The target is a minimum direct gap of 2.65 eV for Al3InAs4 (Amm2), within 0.01 eV. The setting to vary is the biaxial strain in the (010) plane. Each run uses PBE0@PBE in GPAW. Before these calculations, the structures had been relaxed with PBEsol. We can run the calculation at -1.5, -1, -0.5 and 0 %, and at no other setting.

The first run is at -1 %. It gives 2.54 eV. Too low. A single run cannot show the direction. The next run is at -0.5 %. It yields 2.63 eV. This moved toward the target but did not reach it. The next setting is 0 %, beyond the last. It yields 2.65 eV. This is within the tolerance. The search ends.

The runs are summarized in the following table. They appear in the order in which they were carried out.

```
strain (%)  minimum direct gap (eV)
-1                             2.54
-0.5                           2.63
0                              2.65
```